**A target Young's modulus among crystals of space group Pmm2**

Target: a Young's modulus of 158.9 GPa, within 9.0 GPa, among 14 crystals of space group Pmm2. Candidates are computed one by one using PET-OMAD-S in UPET. Below are the formation energies of the candidates, as found in earlier calculations.

| candidate | formation energy (eV/atom) |
|---|---|
| Si5Sn3 | 0.131 |
| Al2In2SbAs2N | −0.147 |
| TiRuMo2CN | −0.387 |
| Ga2In2SbAs3 | −0.189 |
| Ti2TaAl5 | −0.355 |
| AlGa3Sb2As2 | −0.206 |
| Ti2Nb2Si3Ge | −0.480 |
| AlGaIn2Sb4 | −0.087 |
| Si3Ge4Pb | 0.119 |
| Ta2ReMoP4 | −0.735 |
| Ti3NbSi2Ge2 | −0.502 |
| GaCu6Sn | −0.063 |
| Al2In4Sb3As3 | −0.155 |
| VWSi2 | −0.250 |

Following earlier results for crystals of space group Pmm2, in which a higher formation energy mostly came with a lower Young's modulus, the choice is made accordingly.

For AlGa3Sb2As2, the first candidate, the result is 81.4 GPa. Since the value is too low, we pick Ti2Nb2Si3Ge with its lower formation energy (−0.480 eV/atom) and obtain 154.7 GPa. The target, 158.9 GPa, is met within tolerance, so the search ends with this crystal after two runs.